A search of crystals of space group P3m1 that contain antimony for a given lattice parameter a

Exercise: which of 14 crystals of space group P3m1 that contain antimony has a lattice parameter a of 4.486 Å, within 0.020 Å? The lattice parameter a is calculated one candidate at a time with LDA in GPAW 26.7.0.

The candidates and their known mean atomic masses:

\begin{tabular}{lr}
\hline
candidate & mean atomic mass (u) \\
\hline
B3SbAs2 & 50.67 \\
InAlSb2 & 96.33 \\
AlIn3SbAs3 & 89.75 \\
In3SbP2 & 88.03 \\
AlGa2Sb3 & 88.62 \\
AlSbAsN & 59.42 \\
AlIn2Sb3 & 103.65 \\
Ga3SbP2 & 65.48 \\
AlIn2SbAs2 & 88.04 \\
Al2InSbP2 & 58.75 \\
GaInSb2 & 107.02 \\
GaAlSb2 & 85.06 \\
Ga3SbAs2 & 80.13 \\
AlGaSbP & 62.36 \\
\hline
\end{tabular}

The choice is guided by a trend seen in earlier results for crystals of space group P3m1 that contain antimony: a higher mean atomic mass mostly comes with a larger lattice parameter a.

1. We begin with Ga3SbP2 and obtain 3.987 Å.
2. The result falls short of the target. We therefore choose InAlSb2, whose mean atomic mass is higher (96.33 u), and obtain 4.411 Å.
3. Linear estimate from the last two points: a mean atomic mass of about 101.79 u. The closest remaining candidate is AlIn2Sb3, at 103.65 u, which gives 4.473 Å.

This is the required crystal. The search took three runs.